# Bulk modulus of SiGe (wurtzite) as a function of biaxial strain in the (0001) plane

This part of the data set records a search for the biaxial strain in the (0001) plane that brings the bulk modulus of SiGe (wurtzite) to 60.91 GPa, to within 1.00 GPa, using calculations with PBEsol in Quantum ESPRESSO. Because runs are possible only at 0, +1.2, +2.4 and +3.6 %, any setting outside this list lies beyond what the data set can address.

A first calculation at 0 % returns 81.33 GPa.

The search began at one end of the settings, where the result turned out too high. Only one direction was left open after that, and the following run, at +2.4 %, gave 67.11 GPa.

A linear estimate from the last two runs places the target near +3.4 %, so the next run is made at the nearest available setting, +3.6 %. It yields 60.94 GPa.

With this the search was complete, since the result is within the tolerance.